# Dependence of the density of GeBi3SbTe7 (P3m1) on the pressure

To determine the pressure at which GeBi3SbTe7 (P3m1) attains a density of 7.2 g/cm³, within 0.1 g/cm³, a series of rev-vdW-DF2 calculations was carried out in VASP 6.6.1. Calculations are available only at 0, 1, 2 and 4 GPa, so the search is confined to these settings.

Starting at 1 GPa, the calculation gives 7.4 g/cm³. Because pressure raises the density, a result that is too high points to the side of the range where 0 GPa lies, and the run at that setting gave 7.2 g/cm³. This lies within the tolerance, and the search ended there.